It is to be found which of 10 crystals of space group C2/m reaches a Debye temperature of 888 K to within 20 K. For this, PBE calculations in the unnamed plane-wave code are run on one candidate at a time.

The following table gives the mean atomic mass, already known, for each candidate.

| candidate | mean atomic mass (u) |
|---|---|
| Sc4GaN5 | 31.96 |
| LaInCu2O4 | 55.60 |
| Y2Si2O7 | 31.45 |
| V2Cd2O7 | 39.88 |
| YSc5N6 | 33.14 |
| Na2LiBi3S6 | 72.68 |
| Sc4InN5 | 36.47 |
| Sc4AlN5 | 27.68 |
| Sc3AlN4 | 27.23 |
| Na3LiH8Cl4O4 | 14.49 |

Earlier results for crystals of space group C2/m show that those with a higher mean atomic mass mostly have a lower Debye temperature. This trend is used to guide the choice of candidates.

A first calculation was made for Sc4GaN5, giving 766 K. The value is too low. The search moves to a lower mean atomic mass. For Sc3AlN4, with 27.23 u, the result is 879 K. Since this crystal meets the target, it is taken as the result of the search, which required two runs.